### The strain along [010] under uniaxial stress that gives LiZn2O3 (C2/c) a chosen mean nearest-neighbour distance

Calculations with PET-OMAD-S, run in UPET, were used to find the strain along [010] under uniaxial stress that brings the mean nearest-neighbour distance of LiZn2O3 (C2/c) to 2.0479 Å, allowing a deviation of 0.0010 Å. For this question the available runs cover -2.4, -1.6, -0.8 and 0 % only.

At 0 %, the starting point, the calculation yields 2.0538 Å. So far the result is too high. It is known that stretching a crystal usually moves its atoms apart, so -0.8 % is the natural next step, and it gives 2.0480 Å. This meets the target of 2.0479 Å within the tolerance, and the search is complete.